Looking for a band gap of 2.155 eV within 0.090 eV among 13 crystals of space group Cm, calculating one candidate at a time with WC in SIESTA 5.4.2. Below is the mean nearest-neighbour distance per candidate, as found in earlier calculations.

| candidate | mean nearest-neighbour distance (Å) |
|---|---|
| NbVSe5 | 2.365 |
| Mg2TiSiO6 | 1.840 |
| TaNbSb2 | 2.789 |
| Al2SiGeO7 | 1.715 |
| AlGa7As5P3 | 2.409 |
| AlGa | 2.835 |
| Ga2AsP | 2.396 |
| Al6SbAs4P | 2.454 |
| GaIn5SbAs4P | 2.587 |
| Mg3CdSe2S2 | 2.508 |
| Mg4In8Sb3As | 2.919 |
| Sc2AlGaN4 | 2.116 |
| Ga2In2SbAsP2 | 2.495 |

In earlier results for crystals of space group Cm, those with a larger mean nearest-neighbour distance mostly showed a smaller band gap. So we lean on the mean nearest-neighbour distance when choosing.

We started with Sc2AlGaN4. Its band gap comes out at 0.940 eV.

That falls short. Trying a smaller mean nearest-neighbour distance with Al2SiGeO7 (1.715 Å) gives 3.443 eV.

The linear estimate points to a mean nearest-neighbour distance of about 1.921 Å. Closest among the rest is Mg2TiSiO6, with 1.840 Å. Result: 2.092 eV.

This one fits 2.155 eV within the tolerance, so the search ends here after three runs.